Dependence of the volume per atom of WMo3N4 (C2/m) on strain along [001] under uniaxial stress

Calculations with r2SCAN, carried out in VASP, are used to find the strain along [001] under uniaxial stress that brings the volume per atom of WMo3N4 (C2/m) to 10.16 Å³, within 0.01 Å³. Runs exist for -2, -1, 0, +1 and +2 % only.

A first calculation at 0 % returns 10.06 Å³. It is known that stretching a crystal usually gives it more volume. With the current value too low, the next run uses +1 % and yields 10.11 Å³. Drawing a straight line through the two latest results puts the target near +2.0 %. At +2 %, the nearest setting, the result is 10.16 Å³. The search is complete after three runs, since the result lies within the tolerance.